Which crystal has a volume per atom of 23.11 Å³, within 0.50 Å³? There are 11 crystals that contain indium to choose from. We calculate the volume per atom for one at a time, with PET-OMAD-S+D3(BJ) in UPET. The mean atomic mass is known in advance for each crystal. Here are the values.

| candidate | structure | mean atomic mass (u) |
|---|---|---|
| GaIn2N3 | P3m1 | 57 |
| GaInAsP | Cm | 73 |
| Al5In2As6P | Cm | 60 |
| AlIn3Sb4 | R3m | 107 |
| Al3InAs2N2 | C2 | 47 |
| GaInP2 | I-42d | 62 |
| YGaIn4N6 | P-3m1 | 58 |
| GaInAs2 | Amm2 | 84 |
| AlInP2 | P-4m2 | 51 |
| Li2InRhO4 | P-3m1 | 37 |
| Al2In3As5 | R3m | 77 |

To choose, we look at earlier results for crystals that contain indium. There, a larger volume per atom mostly goes with a higher mean atomic mass.

We start with GaInAs2. The result is 24.56 Å³. The result lies above the target. So we turn to Al2In3As5, which has a lower mean atomic mass of 77 u. Its value is 25.26 Å³. For Al2In3As5 the value moved the wrong way. The rule of thumb fails here. The mean atomic mass alone does not decide the result. We continue. We are too high. A crystal with a lower mean atomic mass should help. GaInP2 has 62 u and gives 21.96 Å³. A linear estimate from the last two results gives a mean atomic mass of about 67 u. Among the crystals left, GaInAsP is nearest, at 73 u. There we get 23.34 Å³. So this is the crystal we wanted. The search took four runs.